### Screening films with (11-20) faces for a target electron affinity

One candidate at a time, the electron affinity is calculated with RPBE in VASP 6.6.1 until one of 14 films with (11-20) faces gives 3.0 eV within 0.1 eV. Geometries come from an earlier relaxation with PBE.

Band gap of each candidate, from earlier calculations:

```
candidate,crystal structure,film,band gap (eV)
AlGa2N3(11-20),P3m1,9.5 Å,1.8
Cd2TeSe(11-20),P3m1,9.1 Å,1.6
SiGe2C(11-20),P3m1,7.2 Å,0.2
GaAs(11-20),wurtzite,10.1 Å,1.2
PbAs2O6(11-20),P-31m,5.0 Å,3.3
YAlO3(11-20),R-3c,10.6 Å,4.1
SrCaBr4(11-20),R-3m,7.8 Å,3.6
GeTe(11-20),R3m,16.9 Å,0.7
Ge3Sn(11-20),R3m,"8.5 Å, H-capped",0.7
InBP2(11-20),R3m,3.7 Å,1.2
Pb2TeSe(11-20),R-3m,9.0 Å,1.1
MgZnSeS(11-20),P3m1,4.1 Å,3.2
BeGeAs2(11-20),R3m,7.7 Å,0.3
YScIn2N4(11-20),–,"7 Å, Y at the surface",1.2
```

The choice of candidate relies on earlier results for films with (11-20) faces, in which a larger band gap mostly came with a smaller electron affinity.

Run 1: YAlO3(11-20). Result 2.2 eV. Since the value is below the target, MgZnSeS(11-20) follows, with its smaller band gap of 3.2 eV. It gives 3.1 eV. This crystal is the one sought. Search complete.